Calculations with PBEsol in Quantum ESPRESSO 7.5 are carried out at several values of the pressure until the lattice parameter a of Mn (bcc) lies within 0.0010 Å of 2.7379 Å. Calculations are available at the following settings only: 0, 3, 6 and 9 GPa.

A first run at 0 GPa gives 2.7579 Å. The value so far is too high. Since pressure usually shortens the lattice parameters, the next setting is 6 GPa, which gives 2.7380 Å. That result lies within the tolerance, and the search is complete.